Adjusting the share of Al replaced by In to obtain a target band gap for Al3GaO6 (Cm)

The question addressed here was at which share of Al replaced by In the band gap of Al3GaO6 (Cm) would equal 4.512 eV to within 0.100 eV. It was answered with PBE0@PBE calculations in GPAW. All crystal structures had been relaxed with PBE before these calculations. The grid of settings comprised 0, 33.3, 66.7 and 100 % only.

The first run, at 100 %, gave 3.269 eV. A value that was too low came from the first run, which used an extreme setting. The remaining settings all lay on one side, so 33.3 % was taken next, with a result of 4.556 eV. With this result inside the tolerance, the search ended. Interpolation between the runs placed exactly 4.512 eV at about 35.6 %.